At what pressure does Te2SO9 (Cmmm) reach a mean nearest-neighbour distance of 1.7838 Å, within 0.0030 Å? To find out, I run calculations with PBE in VASP 6.6.1. Runs are possible only at the following settings: 0, 4, 8 and 16 GPa.

At 0 GPa the result is 1.7993 Å. The value so far is too high. Since pressure usually brings the atoms closer together, the next run moves to 8 GPa, which gives 1.7712 Å. A linear estimate from the last two points puts the target near 4.4 GPa. I run at 4 GPa, the closest setting, and get 1.7844 Å. With 1.7844 Å at 4 GPa, the target of 1.7838 Å is met. The search used three runs.

The runs described so far are listed below in the order in which they were done.

```
pressure (GPa)	mean nearest-neighbour distance (Å)
0	1.7993
8	1.7712
4	1.7844
```